This section concerns the share of Se replaced by S needed for the lattice parameter a of Na2MgSe2 (P-4m2) to reach 4.4283 Å, within a tolerance of 0.0080 Å. I ran PBEsol+D3(BJ) calculations in SIESTA at successive settings. Calculations can be carried out only at the following settings: 0, 25, 50, 75 and 100 %.

I started the search at 0 %, which gave 4.5089 Å. Starting from an extreme setting gave a value that was too high. With every remaining setting on one side, 25 % was tried next, and the result was 4.4696 Å. A linear estimate from the last two runs places the target near 51 %. I therefore ran at 50 %, the closest setting available, and obtained 4.4309 Å. This lies within the tolerance around the target of 4.4283 Å, so I ended the search after three runs.

The complete sequence of runs described above is listed in the following table.

| share replaced (%) | a (Å) |
|---|---|
| 0 | 4.5089 |
| 25 | 4.4696 |
| 50 | 4.4309 |